Target formation energy of Bi3As5Te6 (Pm): scan over share of Bi replaced by Sb

Calculations with MACE-MPA-0 in MACE 0.3.16 were run for Bi3As5Te6 (Pm) to find the share of Bi replaced by Sb giving a formation energy of -0.0496 eV/atom, within 0.0008 eV/atom. Calculations were possible only at 0, 33.3, 66.7 and 100 %, so the search was restricted to these settings.

At 66.7 %, the first calculation gave -0.0336 eV/atom. The value was above the target. Since a single run gave no direction, we tried 0 % next, which gave -0.0498 eV/atom. This was close enough to the target, and we stopped the search at that point. An interpolation between the runs gave about 0.8 % as the setting for exactly -0.0496 eV/atom.